For V2CN (P4/mmm), the question is at which biaxial strain in the (110) plane the mean nearest-neighbour distance reaches 2.038 Å, within 0.003 Å. Calculations with PET-OMat-S in UPET 0.3.1 answer it one run at a time. It helps to keep in mind that the calculations cover just -2.4, -1.6, -0.8 and 0 %, and nothing beyond these settings.

The search opens at 0 %, with a result of 2.071 Å. With the current result too high, physics offers a clear hint: stretching a crystal usually moves its atoms apart. Following that hint, the search moves to -1.6 %, which gives 2.038 Å. This is close enough to the target of 2.038 Å, so the search stops after two runs.